### The density of NiPtSi (P6_3/mmc) as a function of pressure

To pin down the pressure at which NiPtSi (P6_3/mmc) had a density of 12.29 g/cm³, within 0.03 g/cm³, a series of PBE runs was made in CP2K 2026.2. Only a fixed set of settings was available for the simulations: 0, 2.5, 5, 7.5 and 10 GPa.

The search began at 10 GPa, which gave 12.63 g/cm³.
With the current value too high, the search drew on a basic fact: pressure raises the density. Following it, the next run was made at 5 GPa and gave 12.38 g/cm³.
Drawing a straight line through the two latest results suggested about 3.2 GPa. The nearest setting, 2.5 GPa, gave 12.24 g/cm³.
The search ended without a match. Between 2.5 GPa and 5 GPa, adjacent in the list of settings, the result passed through 12.29 g/cm³, but neither run was close enough. The nearer result belonged to 2.5 GPa, at 12.24 g/cm³. Drawing a straight line between the two suggested the target would be reached at roughly 3.4 GPa.